Finding the biaxial strain in the (001) plane that gives NbVO4 (Cmmm) a set density

For NbVO4 (Cmmm), the biaxial strain in the (001) plane that gives a density of 5.45 g/cm³, within 0.01 g/cm³, is sought with PBEsol calculations in VASP 6.6.1. Only the settings -2.25, -1.5, -0.75 and 0 % are available for runs.

The first run, at 0 %, gives 5.34 g/cm³. Because stretching a crystal usually lowers its density, a value that is too low points to -1.5 %. That setting gives 5.42 g/cm³. The last two runs, joined by a straight line, point to about -2.06 %. -2.25 % is the closest available and gives 5.45 g/cm³. That meets the target of 5.45 g/cm³ within tolerance. The search stops here, after three runs.